# Search for a target density of states near the Fermi level among crystals of space group P3m1

The search seeks, among 11 crystals of space group P3m1, one with a density of states near the Fermi level of 0.33 states/eV per atom to within 0.02 states/eV per atom, calculating each candidate in turn with LDA in SIESTA. Structural relaxation preceded the calculations and was done with rVV10.

Known values of mean atomic mass for the candidates are as follows.

| candidate | mean atomic mass (u) |
|---|---|
| Nb3GeSnC3 | 63 |
| Si3GeSnC3 | 39 |
| FeNi2Br5Cl | 68 |
| Cd2FeBr5Cl | 80 |
| WSnTe4 | 135 |
| Ti3GeSnC3 | 46 |
| Mg2FeBr5Cl | 60 |
| TiSnTe4 | 113 |
| NbSnTe4 | 120 |
| V3GeSnC3 | 48 |
| Si2GeSnC2 | 45 |

Candidates are selected according to a trend among crystals of space group P3m1: earlier results show that a higher mean atomic mass mostly goes with a higher density of states near the Fermi level.

Starting with Nb3GeSnC3, the result is 0.50 states/eV per atom.

Too high, so the search turns to a lower mean atomic mass, choosing Si3GeSnC3 (39 u), which gives 0.22 states/eV per atom.

A straight line through the last two results puts the target at a mean atomic mass of about 48 u. Of those left, V3GeSnC3 comes nearest (48 u) and gives 0.70 states/eV per atom.

The last two results, joined by a straight line, point to a mean atomic mass near 41 u. Among those left, Si2GeSnC2 at 45 u is closest, and it gives 0.32 states/eV per atom.

This crystal is therefore the one sought, and the search ends.